The target is a density of 7.365 g/cm³ for ZnHg2Te3 (Imm2), with a tolerance of 0.010 g/cm³. The biaxial strain in the (010) plane is varied between runs, each calculated with LDA in CP2K 2026.2. At settings other than -0.75, 0, +0.75 and +1.5 %, no runs could be done.

The first run, at 0 %, gives 7.450 g/cm³. It is known that stretching a crystal usually lowers its density. With the current value too high, the search therefore moves to +0.75 %, where the result is 7.391 g/cm³.

The last step went in the right direction but not far enough. The next run is at +1.5 %, further along, and gives 7.328 g/cm³. No available setting meets the tolerance. The target of 7.365 g/cm³ lies between the results for the neighbouring settings +0.75 % and +1.5 %, of which +0.75 % comes closer, at 7.391 g/cm³. A straight line through the two results reaches the target near +1.06 %.